# Screening crystals of space group C2/m by their minimum direct gap

Here is our question. Which of 13 crystals of space group C2/m has a minimum direct gap of 1.7 eV, within 0.2 eV? We calculate the minimum direct gap for one candidate at a time, using HSE06 in the unnamed plane-wave code.

Earlier calculations give the formation energy of each candidate. The table below lists these values.

| candidate | formation energy (eV/atom) |
|---|---|
| MgSb2O6 | -1.5839 |
| Ba2TaBiO6 | -2.5755 |
| MgP2O6 | -2.2585 |
| Sc2Ga2InN5 | -0.7593 |
| Mg2V2O7 | -2.6321 |
| BaW2O6 | -2.3742 |
| Ti3Pb2O8 | -2.5698 |
| Sc2O3 | -3.6777 |
| Y2Sc2InN5 | -1.4701 |
| SnPb3Te4 | -0.4184 |
| Ga2O3 | -1.9578 |
| MgAs2O6 | -1.5026 |
| Mg5CdS6 | -1.4246 |

The formation energy is a good guide here. For crystals of space group C2/m, earlier results show that a higher formation energy mostly means a smaller minimum direct gap. We choose candidates with this in mind. We start with MgP2O6. The calculation gives 7.4 eV. The value lies above the target. The next candidate should have a higher formation energy. SnPb3Te4 has -0.4184 eV/atom, and it gives 0.9 eV. A linear estimate from the last two results places the target near a formation energy of -0.6449 eV/atom. The closest remaining candidate is Sc2Ga2InN5, at -0.7593 eV/atom, giving 3.3 eV. This search ends without finding the wanted crystal. The results so far narrow the formation energy down to a range. The search rule narrows it in the same way. That range runs from -0.7593 eV/atom to -0.4184 eV/atom. No untried candidate has a formation energy inside it. The closest we came was SnPb3Te4, at 0.9 eV.